There are 9 crystals of space group R3m to choose from. We want a transverse speed of sound of 2.9 km/s, with a tolerance of 0.1 km/s. UPET computes one candidate at a time with PET-OMat-S+D3(BJ).

Each candidate's volume per atom was calculated before. The values are listed here.

```
candidate,volume per atom (Å³)
Ga4In3P7,22.5
Ga4In3As7,25.4
Ga2In3Sb2As3,28.7
Ga4In3Sb7,31.5
Al3In2AsP4,22.7
ZnAlSbTe,28.7
In7Sb3As4,31.3
Zn3BeSeS3,18.7
Zn2HgS3,21.5
```

Among crystals of space group R3m, a larger volume per atom mostly goes with a lower transverse speed of sound. Earlier results show this. We use it to pick the next candidate.

1. The first candidate is Ga4In3Sb7. Its transverse speed of sound comes out as 1.9 km/s.
2. Too low. The next candidate needs a smaller volume per atom. We take Zn2HgS3, at 21.5 Å³. The result is 2.2 km/s.
3. The value is too low. We choose Zn3BeSeS3, whose volume per atom is smaller, at 18.7 Å³. It returns 3.0 km/s.

This crystal is the one we were looking for. The search ends.